## Search over the strain along [100] under uniaxial stress for a target volume per atom of Ti2RuMo2 (I4/mmm)

We searched for the strain along [100] under uniaxial stress that brought the volume per atom of Ti2RuMo2 (I4/mmm) to 15.40 Å³, within 0.02 Å³, using MACE-MPA-0 calculations performed with MACE 0.3.16. The grid of settings comprised -2.4, -1.2, 0, +1.2 and +2.4 % only.

The first run, at −2.4 %, gave 15.29 Å³. Because stretching a crystal usually gives it more volume, and the result up to that point was too low, −1.2 % was chosen next. It gave 15.39 Å³. The value was within the tolerance, and the search was complete after two runs.